The question was at which strain along [100] under uniaxial stress the volume per atom of Zr4V4ReW3 (C2/m) would reach 17.068 Å³, within 0.009 Å³, and we answered it with AM05 calculations in SIESTA 5.4.2. Only the settings -2, -1, 0, +1 and +2 % are admissible for the calculations.

At +1 %, the starting point, the calculation gave 17.018 Å³. At this point the value was too low. We knew that stretching a crystal usually gives it more volume, so we moved to +2 %, which gave 17.066 Å³. This was close enough to 17.068 Å³, so no further runs were needed.